Using PBEsol in VASP, the maximum zone-centre phonon frequency without LO shift of ZnCdO2 (P3m1) is calculated at several values of the biaxial strain in the (0001) plane until it comes to 556 cm⁻¹, within 2 cm⁻¹. Possible runs are restricted to the settings -2, -1, 0, +1 and +2 %.

We start at −1 % and obtain 545 cm⁻¹.

That is lower than wanted, but from one run the direction is unclear. A run at 0 % gives 535 cm⁻¹.

A straight line through the last two runs reaches the target at about −2.1 %. The nearest available setting is −2 %, which gives 555 cm⁻¹.

With this, the target 556 cm⁻¹ is met within the tolerance. The search is complete.